Which of 12 crystals that contain nitrogen has an entropy at 298 K of 7.4 J/(K·mol of atoms)? A deviation of up to 0.7 J/(K·mol of atoms) is accepted. The entropy at 298 K is computed with PET-OMAD-S in UPET, for one crystal after another. Each candidate has a volume per atom from earlier calculations. These values are collected in the following table.

```
candidate         volume per atom (Å³)
In4AsN3 (P-43m)                  18.25
Zr3HfN4 (Pm-3m)                  11.67
Al6As5N (P31m)                   20.13
GaInN2 (I-42d)                   13.30
ScZr3N4 (Pm-3m)                  11.60
Al3BN4 (P-43m)                    9.24
Zr4C3N (Pm-3m)                   12.46
LiPN2 (I-42d)                     9.34
B4AsN3 (P-43m)                    7.70
Zr4CN3 (Pm-3m)                   12.01
TiTaN2 (P-3m1)                   10.10
Sc2GaInN4 (R-3m)                 11.06
```

Earlier results for crystals that contain nitrogen show that those with a larger volume per atom mostly have a higher entropy at 298 K. This guides the choice of candidates.

1. The search begins with Al3BN4, which gives an entropy at 298 K of 8.8 J/(K·mol of atoms).
2. The result lies above the target. The search moves to a smaller volume per atom. The next candidate is B4AsN3, with 7.70 Å³. It yields 7.5 J/(K·mol of atoms).

The sought crystal has been found. No further candidates are checked.